Which of 13 crystals that contain indium has an effective hole mass of 0.7 mₑ, within 0.1 mₑ? The effective hole mass is calculated with PBE in GPAW, one candidate at a time. Earlier calculations have already determined the minimum direct gap of each candidate. These values are listed here.

| candidate | minimum direct gap (eV) |
|---|---|
| ZnIn2S4 (spinel) | 1.22 |
| In2CdS4 (spinel) | 1.17 |
| InBN2 (R3m) | 0.81 |
| AlInS3 (R-3) | 1.45 |
| InAlSb2 (P-4m2) | 0.33 |
| Ga3In2P5 (Cm) | 0.98 |
| ScInN2 (P-4m2) | 1.85 |
| Al3Ga2InSb6 (C2) | 0.38 |
| ScInN2 (R-3m) | 2.34 |
| Al4InSb5 (Imm2) | 0.80 |
| Sc3Al3In2N8 (Cm) | 1.90 |
| Al4InBN6 (P3m1) | 1.27 |
| InB3N4 (P-6m2) | 0.41 |

Earlier results for crystals that contain indium show that those with a larger minimum direct gap mostly have a larger effective hole mass. This guides the choice of candidates.

First, InBN2 is calculated, with an effective hole mass of 0.3 mₑ. The value is too low. Moving to a larger minimum direct gap, we calculate AlInS3, whose minimum direct gap is 1.45 eV, and obtain 0.7 mₑ. This matches the target of 0.7 mₑ within the tolerance. The crystal sought has been found.